We want a crystal with an effective hole mass of 0.656 mₑ, to within 0.060 mₑ, from a list of 14 crystals of three elements. The calculations, with LDA in VASP, go one candidate at a time.

Earlier calculations already provide the band gap of each candidate, as listed below.

| candidate | structure | band gap (eV) |
|---|---|---|
| Nb3Al3N8 | P-6 | 0.44 |
| In4Se3S | P3m1 | 0.30 |
| Lu3AlO6 | R-3 | 4.37 |
| Ga7AsP6 | R3m | 1.17 |
| CsPbBr3 | cubic perovskite | 1.16 |
| Al6AsP5 | P-4m2 | 1.28 |
| SrCaO2 | R-3m | 3.14 |
| CdZnS2 | P3m1 | 1.22 |
| HfSi5N8 | Pm | 2.93 |
| YGa5N6 | P3m1 | 1.79 |
| RbAg3Cl4 | Pm-3m | 0.80 |
| Si3GeO8 | C2/m | 4.12 |
| ScTaO4 | I-4m2 | 2.63 |
| Mo2Se3S | P3m1 | 0.64 |

The choice of candidates is guided by what earlier results show for crystals of three elements: a larger band gap usually comes with a larger effective hole mass. For CdZnS2, tried first, the effective hole mass is 0.397 mₑ. Too low, so we move to a larger band gap. The choice is YGa5N6, whose band gap is 1.79 eV, and its result is 0.655 mₑ. The value now falls within the accepted range around the target, so this is the crystal the search was after.